We have 8 crystals of space group Cmc2_1 that contain silicon and want one whose volume per atom is 15.70 Å³, give or take 0.20 Å³. The volume per atom is calculated with MACE-MPA-0 in MACE 0.3.16, one candidate at a time.

The table gives the known mean atomic mass of each candidate.

<table>
<tr><th>candidate</th><th>mean atomic mass (u)</th></tr>
<tr><td>K2SiO3</td><td>25.7</td></tr>
<tr><td>Si3GeC2</td><td>30.2</td></tr>
<tr><td>SiSn2C3</td><td>50.3</td></tr>
<tr><td>ZrHf3Si4</td><td>92.4</td></tr>
<tr><td>Li2SiO3</td><td>15.0</td></tr>
<tr><td>Si2N2O</td><td>20.0</td></tr>
<tr><td>NbSi2C3</td><td>30.9</td></tr>
<tr><td>Na2SiO3</td><td>20.3</td></tr>
</table>

Previous calculations on crystals of space group Cmc2_1 that contain silicon show a pattern: where the mean atomic mass is higher, the volume per atom is mostly larger as well. This steers our choice.

Our first calculation, for Si2N2O, gives 12.20 Å³. That is too low, so we moved to a crystal with a higher mean atomic mass: SiSn2C3, at 50.3 u. It gives 14.24 Å³. Too low. Going to a higher mean atomic mass, we tried ZrHf3Si4 (92.4 u) and got 17.15 Å³. The search ends here without a match. Going by the results so far and the rule that guided the search, the crystal we want should have a mean atomic mass between 50.3 u and 92.4 u, but none of the untried candidates falls in that range. The closest result came from ZrHf3Si4, at 17.15 Å³.